This search covers 8 crystals of space group Pmm2. The target minimum direct gap is 1.1 eV, with a tolerance of 0.1 eV. One candidate at a time is calculated with PBEsol, using SIESTA. The following table lists the volume per atom of the candidates. Each value is taken from earlier calculations.

| candidate | volume per atom (Å³) |
|---|---|
| Al7GaN8 | 10.66 |
| Mg4PTe2Br | 30.89 |
| Si7Sn | 21.92 |
| AlGaAsP | 21.82 |
| Li2TaNbO6 | 12.32 |
| K2TaNbO6 | 12.70 |
| AlGa3P3N | 17.71 |
| ZnBeHg2Te4 | 30.14 |

We use a rule from earlier results for crystals of space group Pmm2. In these crystals, the minimum direct gap mostly falls as the volume per atom rises. So a larger volume per atom points to a smaller minimum direct gap.

The first crystal tried is K2TaNbO6. The result is 1.9 eV.

The result is too high. The search moves to a larger volume per atom. The next candidate is Si7Sn, at 21.92 Å³. It yields 0.3 eV.

A linear estimate suggests a volume per atom of about 17.31 Å³. No remaining candidate is closer to this than AlGa3P3N, at 17.71 Å³. The calculation gives 0.6 eV.

This search did not find a suitable crystal. For the target of 1.1 eV, the wanted volume per atom should lie between 12.70 Å³ and 17.71 Å³. This range follows from the results so far and from the rule used in the search. No candidate still to be tried falls in it. The closest result in three runs was 0.6 eV, found for AlGa3P3N.